Search over strain along [001] under uniaxial stress for a target density in ZrN (rock salt)

Goal: find the strain along [001] under uniaxial stress at which ZrN (rock salt) has a density of 7.15 g/cm³ within 0.01 g/cm³, using r2SCAN calculations in the unnamed plane-wave code. Runs are possible only at 0, +1, +2 and +3 %.

At 0 %, the first run gives 7.25 g/cm³. So far the result is too high. Because stretching a crystal usually lowers its density, the search turns to +1 %. The run there gives 7.20 g/cm³. From the last two results, a straight line suggests roughly +2.0 %. The nearest choice is +2 %, which gives 7.15 g/cm³. The target of 7.15 g/cm³ is met within the tolerance, and the search is complete after three runs.